Target: a lattice parameter c of 13.14 Å for AlGaO3 (R3c), within 0.01 Å. Variable: pressure. Method: PBEsol in the unnamed plane-wave code. Runs are available only at 0, 2.5, 5 and 10 GPa.

First run, at 0 GPa: 13.20 Å. The last result was too high. Given that pressure usually shortens the lattice parameters, 2.5 GPa is chosen next. It yields 13.14 Å. The target was 13.14 Å. This result is within tolerance, and the search stops here.